### Matching a required Fermi velocity within crystals of the Cu3Au type

A Fermi velocity of 3.93 ×10⁵ m/s, to within 0.06 ×10⁵ m/s, is sought among 11 crystals of the Cu3Au type. One candidate at a time is calculated with PBE in SIESTA. The calculations were performed on structures previously relaxed at the PBEsol level. The candidates are listed below together with their known mean atomic mass.

<table>
<tr><th>candidate</th><th>mean atomic mass (u)</th></tr>
<tr><td>Fe3Pt</td><td>90.7</td></tr>
<tr><td>ZnPt3</td><td>162.7</td></tr>
<tr><td>InPt3</td><td>175.0</td></tr>
<tr><td>AlPt3</td><td>153.1</td></tr>
<tr><td>FePt3</td><td>160.3</td></tr>
<tr><td>FeCu3</td><td>61.6</td></tr>
<tr><td>Mn3Fe</td><td>55.2</td></tr>
<tr><td>VPt3</td><td>159.0</td></tr>
<tr><td>TaCo3</td><td>89.4</td></tr>
<tr><td>TiPd3</td><td>91.8</td></tr>
<tr><td>FeCo3</td><td>58.2</td></tr>
</table>

The choice is guided by earlier results for crystals of the Cu3Au type, in which the Fermi velocity is mostly higher where the mean atomic mass is higher.

1. For Mn3Fe, the first candidate, a Fermi velocity of 3.07 ×10⁵ m/s is calculated.
2. Since the result is too low, a higher mean atomic mass is required. The candidate TiPd3 (91.8 u) gives 2.53 ×10⁵ m/s.
3. With TiPd3, the distance to the target increases, so the mean atomic mass cannot be the only relevant quantity. The search is carried on. As the value lies below the target, InPt3 is selected, having a higher mean atomic mass of 175.0 u. It gives 3.96 ×10⁵ m/s.

The search is ended here, since this crystal is the one sought. It was found after three runs.